Among 9 crystals that contain tellurium, I looked for one with a volume per atom of 28.8 Å³ (within 0.6 Å³), calculating the candidates one after another with PBEsol in the unnamed plane-wave code. Below are the candidates together with their mean atomic mass, which is known already.

| candidate | structure | mean atomic mass (u) |
|---|---|---|
| Zn4Te3Se | P-4m2 | 90 |
| In2TeS | P4/mbm | 97 |
| MgZn3Te2Se2 | P3m1 | 79 |
| GaBiTeO6 | P312 | 56 |
| BeTeO4 | I-4 | 33 |
| La4TeSO4 | Cmmm | 78 |
| Mg3Te2Se | Immm | 68 |
| YAgTeO | P3m1 | 85 |
| GeBiSbTe4 | I-4m2 | 131 |

Since earlier results for crystals that contain tellurium show that a higher mean atomic mass mostly comes with a larger volume per atom, that relation is used to decide which candidate to try.

First up is Mg3Te2Se, with a result of 23.9 Å³. As the result lies below the target, the search continues with Zn4Te3Se, where the mean atomic mass is higher at 90 u, and obtains 26.5 Å³. The value falls short, so the next choice is In2TeS, whose mean atomic mass of 97 u is higher. Its result is 27.5 Å³. That is too low, so the next candidate should have a mean atomic mass that is higher: GeBiSbTe4, with 131 u. It gives 31.7 Å³. Unfortunately this one ends without a hit. Every result so far, read together with the rule that steered the search, points to a mean atomic mass between 97 u and 131 u, and none of the candidates we haven't tried yet lies in that range. For the record, In2TeS came closest to 28.8 Å³ with 27.5 Å³.